CuAu (P4/mmm): the shear strain ε_xz that gives the wanted energy above the undeformed crystal

The shear strain ε_xz at which the energy above the undeformed crystal of CuAu (P4/mmm) reaches 5.1 meV/atom, within 0.2 meV/atom, is sought by calculations with PBEsol in the unnamed plane-wave code. Calculations are available for +0.29, +0.57, +0.86, +1.14, +1.43, +1.71 and +2 % only.

The search is started at +0.86 %, which gives 0.9 meV/atom. The result is too low, and the energy rises as the crystal is deformed further. The next setting is therefore +1.71 %, for which 3.7 meV/atom is obtained.

The change was in the right direction but too small. A run further on, at +2 %, gives 5.1 meV/atom. This is within the tolerance, and the search is ended.

The table below gives every run in the order performed.

| strain (%) | energy above the undeformed crystal (meV/atom) |
|---|---|
| 0.86 | 0.9 |
| 1.71 | 3.7 |
| 2 | 5.1 |